The aim is to find the shear strain between [1-100] and [0001] that brings the minimum direct gap of InN (wurtzite) to 0.685 eV, within 0.005 eV. We answer this with HSE06 in VASP 6.6.1. The available settings are limited to 0, +1.5, +3 and +4.5 %.

We start at +4.5 % and obtain 0.647 eV.

Since the first run starts from the edge of the range and gives too low a value, the search can only move one way. The run with +3 % follows and gives 0.685 eV. The result meets the target of 0.685 eV within the tolerance, so the search stops after two runs.